We are given 11 crystals that contain carbon and wish to find one whose refractive index at 589 nm with excitons lies within 0.02 of 1.29. The refractive index at 589 nm with excitons is computed for a single candidate at a time, with G0W0+BSE in VASP. All geometries were taken from earlier relaxations with HSE06+D3.

We begin with the energy of the first bright exciton of each candidate, known from previous calculations and set out below.

```
candidate	first bright exciton (eV)
CF4 (C2/c)	12.0
RuC3Br2O3 (C2/m)	3.8
CuCN (R3m)	3.5
FeC5O5 (C2/c)	3.8
H4CN2O (P-42_1m)	7.0
SeCO (R3m)	6.6
H4SeCN2 (Pmc2_1)	4.9
TeCO (R3m)	5.5
AuCN (R3m)	4.8
H4CSN2 (Pmc2_1)	5.4
H4CN2O (Pnma)	6.6
```

Previous results for crystals that contain carbon suggest that a higher energy of the first bright exciton generally accompanies a lower refractive index at 589 nm with excitons. The choice of candidate is guided by this.

The first candidate is H4CSN2, whose refractive index at 589 nm with excitons comes out at 1.76. That is too high, so we turn to a crystal with a higher energy of the first bright exciton: CF4, whose energy of the first bright exciton is 12.0 eV. It gives 1.30. This is the crystal we were looking for, so the search ends here.